## Selecting from crystals of four elements by maximum zone-centre phonon frequency without LO shift

The task: find which of 15 crystals of four elements reaches a maximum zone-centre phonon frequency without LO shift of 604.50 cm⁻¹, within 30.00 cm⁻¹, calculating one candidate at a time with PET-OMAD-S in UPET. Earlier calculations supply the following values of mean nearest-neighbour distance:

```
candidate            mean nearest-neighbour distance (Å)
IrWMoO9 (P4mm)                                     1.887
Li2Ga2SnAs (P3m1)                                  2.707
VBi2SbO8 (I-4)                                     1.913
TiSi2GeO8 (P3)                                     1.646
HfSiGe4N8 (R3m)                                    1.930
MgCd5Se3S3 (P3m1)                                  2.534
YSc3InN5 (Imm2)                                    2.252
Al4As2PN (R3m)                                     2.220
Nb3V2CN4 (Immm)                                    2.105
TiNbAl2Ru4 (P4/mmm)                                2.625
TiVCN (P4/mmm)                                     2.066
GaSbAsP (R3m)                                      2.468
La2Al4Cu3Ag3 (Amm2)                                2.682
Al3Ga3InN7 (Cm)                                    1.922
TaNb2WGe4 (R3m)                                    2.567
```

For crystals of four elements, earlier results link a larger mean nearest-neighbour distance to lower values of maximum zone-centre phonon frequency without LO shift in most cases, which guides the choice of candidate.

The first result, for TiSi2GeO8, is 1167.98 cm⁻¹.

The value is too high, so YSc3InN5 is tried next for its larger mean nearest-neighbour distance of 2.252 Å. It gives 614.03 cm⁻¹.

Being close enough to 604.50 cm⁻¹, this crystal ends the search.